Using HSEsol in the unnamed plane-wave code, we calculate the band gap of 12 crystals of three elements one after another until one reaches 0.650 eV within 0.100 eV. We use crystal structures that were previously relaxed with PBE.

The following table gives the mean atomic mass of each candidate, available before the search.

| candidate | structure | mean atomic mass (u) |
|---|---|---|
| AlInO3 | R3 | 37.96 |
| Pd2TeS3 | P2_1 | 72.77 |
| YPtSb | half-Heusler | 135.25 |
| LaMnO3 | R-3c | 48.37 |
| ZrTiO4 | Pmmn | 33.85 |
| Ga4AsP3 | Amm2 | 55.84 |
| Cs2SnI6 | Fm-3m | 127.33 |
| In2HgS4 | P-42m | 79.78 |
| Rb2NiTe2 | Immm | 96.97 |
| HfTiS4 | P-4m2 | 59.10 |
| Na2Si2O5 | P4/mmm | 20.24 |
| GaInO3 | Cm | 46.51 |

Among crystals of three elements, a higher mean atomic mass mostly goes with a smaller band gap in earlier results. We use this trend to choose the next candidate.

The first candidate, AlInO3, gives 3.820 eV.

The value exceeds the target, and we choose YPtSb, whose mean atomic mass is higher at 135.25 u. It gives 0.615 eV.

We reach the target with YPtSb, at 0.615 eV, after two runs in total.